The aim is to find, among 12 crystals that contain boron, one with a volume per atom of 10.1 Å³, within a tolerance of 0.4 Å³. The calculations use SevenNet-l3i5+D3(BJ) in SevenNet and are done one candidate at a time. The mean atomic mass of each candidate is already known and is listed below.

| candidate | mean atomic mass (u) |
|---|---|
| MgB2I8 (P-3m1) | 96.5 |
| GaCu2BSe4 (I-4) | 65.4 |
| BaGaBO3F2 (P6_3/m) | 38.0 |
| InBN2 (P-4m2) | 38.4 |
| AlCu2BSe4 (I-4) | 60.1 |
| B5SbAs2P2 (Imm2) | 38.8 |
| AlB2N3 (P6_3/mmc) | 15.1 |
| Rb3Ta3B2O12 (P-62m) | 50.6 |
| TlCu2BSe4 (I-4) | 82.3 |
| InCu2BSe4 (I-4) | 71.1 |
| Al2GaB3N6 (Cm) | 20.0 |
| LiGeBO4 (I-4) | 22.1 |

We rely on a trend seen in earlier results for crystals that contain boron. Those with a higher mean atomic mass mostly have a larger volume per atom.

For the first candidate, Al2GaB3N6, the volume per atom comes out as 8.8 Å³. The value lies below the target. The next candidate, LiGeBO4, has a higher mean atomic mass of 22.1 u and yields 10.1 Å³. So this is the crystal that was looked for, and no further candidates need to be checked.